The question in this part is which of 10 crystals of two elements has a band gap of 1.74 eV, within 0.02 eV, where the band gap is calculated for one candidate at a time with B3LYP in PySCF. These calculations start from crystal structures which had been relaxed with rev-vdW-DF2 beforehand.

The following table gives the mean atomic mass of each candidate, which was known before the search.

```
candidate  structure  mean atomic mass (u)
MoSe2       P6_3/mmc                  84.6
PbS        rock salt                 119.6
MoTe2       P6_3/mmc                 117.0
PdBr2           C2/c                  88.7
WSe2        P6_3/mmc                 113.9
MoS2        P6_3/mmc                  53.4
PbTe       rock salt                 167.4
PbSe       rock salt                 143.1
WS2         P6_3/mmc                  82.7
GeS             Pnma                  52.3
```

Earlier results for crystals of two elements show that those with a higher mean atomic mass mostly have a smaller band gap, and this trend was used to guide the choice of candidates.

The search begins with WS2, for which the calculation gives 2.00 eV. Because the last result is too high, PbS was taken next, as its mean atomic mass of 119.6 u is higher, and the calculation gives 1.57 eV. The last two results give a straight line that reaches the target at a mean atomic mass of roughly 105.0 u, and WSe2, whose mean atomic mass of 113.9 u is nearest among those left, gives 1.94 eV. This is too high, so the next candidate should have a higher mean atomic mass: MoTe2, with a mean atomic mass of 117.0 u, which gives 1.67 eV. Over four runs, no crystal with the desired properties turned up. According to the guiding rule and the values computed along the way, the mean atomic mass of the wanted crystal ought to lie between 113.9 u and 117.0 u, but none of the remaining candidates does. The nearest value we reached was MoTe2's, at 1.67 eV.